Goal: a volume per atom of 22.3 Å³, within 0.6 Å³, among 10 crystals of three elements. Method PET-OMAD-S, program UPET 0.3.1, one crystal per run.

Known mean atomic mass for all candidates:

```
candidate,mean atomic mass (u)
Sr3PbO (Pm-3m),97
Ti2PbC (P6_3/mmc),79
AlBP2 (P-4m2),25
GaInSe2 (R-3m),86
Al3As2P (Cc),44
MgGa2O4 (Imma),33
Zr3Mo3Si2 (R32),77
CsBrF (I4/mmm),77
Ti3Sn3N8 (P-6),44
MgZn2O3 (P3m1),34
```

Among crystals of three elements, those with a higher mean atomic mass have mostly had a larger volume per atom in earlier results, so the search uses mean atomic mass as a guide. Sr3PbO first. Result 26.8 Å³. Above target, so lower mean atomic mass next: Ti2PbC, mean atomic mass 79 u, gives 15.2 Å³. A line through the last two points gives mean atomic mass near 90 u. GaInSe2, at 86 u, is nearest. Result 22.5 Å³. That meets the target of 22.3 Å³, so this crystal is the one looked for. Stopped after three runs.